# Band gap of Ge4TeSe2S (Pm) as a function of strain along [100] under uniaxial stress

At which strain along [100] under uniaxial stress does the band gap of Ge4TeSe2S (Pm) reach 0.67 eV, within 0.01 eV? Calculations with rev-vdW-DF2 in Quantum ESPRESSO 7.5 answer this question. Only the following settings are available for the runs: -1.5, -0.75, 0, +0.75 and +1.5 %.

A first run at 0 % results in 0.63 eV. One run leaves the direction open, and the value is too low. The second run, at -0.75 %, gives 0.60 eV. The last two runs, joined by a straight line, point to about +1.00 %. Taking the nearest setting, +0.75 %, gives 0.67 eV. The target of 0.67 eV is met within the tolerance, and no further runs are needed.